This section finds the biaxial strain in the (001) plane that gives TaCu3S4 (P-43m) a birefringence of 0.0104. The tolerance is 0.0010. PBEsol calculations in VASP 6.6.1 are used. Runs are possible only at -1.6, -0.8, 0, +0.8 and +1.6 %.

The search begins at +0.8 %, which gives -0.0054. This lies below the target. A second setting, 0 %, is tried to find the direction. The result is 0.0000.

A straight line through the last two runs reaches the target at about -1.54 %. The nearest available setting is -1.6 %. It gives 0.0109. The result meets the target of 0.0104 within the tolerance. The search ends after three runs.